### Matching a chosen maximum zone-centre phonon frequency without LO shift within a set of crystals that contain yttrium

This search goes through 11 crystals that contain yttrium looking for a maximum zone-centre phonon frequency without LO shift of 836 cm⁻¹ within 20 cm⁻¹. The maximum zone-centre phonon frequency without LO shift of each candidate comes from a separate PBEsol calculation in the unnamed code. Each candidate's bulk modulus is known from previous calculations and is listed below.

```
candidate  structure  bulk modulus (GPa)
YIn4N5        I4/mmm               172.3
Y2Sc3N5         Immm               191.9
Y2Sc5AlN8     P4/mmm               199.0
CsY2CuS4        Cmcm                59.4
Y3CdN          Pm-3m                88.2
Y2Si2S7         C2/m                50.7
YSc2In2N5       R-3m               189.1
YAg2P2        I4/mmm               105.5
YSc2N3          Immm               194.2
YScTa2O8          C2               169.2
YAl4N5        I4/mmm               210.8
```

Among crystals that contain yttrium, a higher bulk modulus has mostly gone with a higher maximum zone-centre phonon frequency without LO shift in earlier results, and the search uses this to choose candidates.

We start with YSc2N3, which gives 548 cm⁻¹. That is too low, so we move to a crystal with a higher bulk modulus: YAl4N5, at 210.8 GPa. It gives 831 cm⁻¹. That matches 836 cm⁻¹ within the tolerance, so this crystal is the one, found after two runs.